# Tuning the density of Si3Sn3P8 (P-6) through the pressure

The question here is at which pressure the density of Si3Sn3P8 (P-6) reaches 3.371 g/cm³, within 0.006 g/cm³, and we answer it with PBEsol calculations in VASP 6.6.1. Now, runs can be done at 0, 0.5, 1, 1.5 and 2 GPa, but not at any other setting.

Our opening run at 0 GPa yields 3.315 g/cm³. What we have so far is too low. Physics helps here: pressure raises the density. Following that, the next setting is 0.5 GPa, and it gives 3.346 g/cm³.

Drawing a straight line through the last two points puts the target near 0.90 GPa, so we go to 1 GPa, the closest available setting, and get 3.375 g/cm³. That is close enough, and with three runs made the search is finished.